Search over the biaxial strain in the (100) plane for a target effective electron mass of SiO2 (Imma)

Calculations with PBE in CP2K were used to establish the biaxial strain in the (100) plane at which SiO2 (Imma) attained an effective electron mass of 3.6 mₑ, with a tolerance of 0.1 mₑ. The grid of settings comprised -0.8, 0, +0.8 and +1.6 % only.

Starting at 0 %, we obtained 2.2 mₑ. The value was too low. To establish which way to proceed, a second run was carried out at +0.8 %, with the result 1.6 mₑ. Since the previous step went the wrong way, a run at -0.8 %, on the opposite side, was carried out. It yielded 3.6 mₑ. This agreed with the target of 3.6 mₑ within the tolerance, and no more runs were needed after three runs.